**Candidate search for a given ionisation energy among films with (111) faces**

Search among 10 films with (111) faces for an ionisation energy of 4.683 eV, within 0.100 eV. Method: PBEsol in VASP, one candidate per run.

For each candidate, the band gap is already available from earlier calculations. Values are listed below.

```
candidate       crystal structure                     film  band gap (eV)
Ge(111)                   diamond          9.9 Å, H-capped          0.427
Ag2O(111)                       –   11 Å, O at the surface          0.386
Mg2Pb(111)           antifluorite                    8.0 Å          0.207
Si(111)                   diamond         18.8 Å, H-capped          0.710
Cs2HfCl6(111)               Fm-3m                   17.9 Å          4.168
Cs2TiCl6(111)               Fm-3m                    5.9 Å          2.380
Li2O(111)            antifluorite                   15.9 Å          3.041
SrF2(111)                fluorite                    6.6 Å          6.406
Cs2ZrI6(111)                Fm-3m                   13.3 Å          1.799
Mg4Be2Ge3(111)                  –  11 Å, Be at the surface          0.318
```

For films with (111) faces, earlier results indicate that band gaps and ionisation energies mostly rise together. Candidates are chosen accordingly.

Candidate 1, Mg2Pb(111): ionisation energy 3.534 eV. The value is too low. Cs2ZrI6(111), with a larger band gap of 1.799 eV, comes next and gives 5.590 eV. By a linear estimate from the last two results, the target lies at about 1.097 eV in band gap. Next is Si(111) (0.710 eV): 4.680 eV. This is the crystal that was sought. The search ends.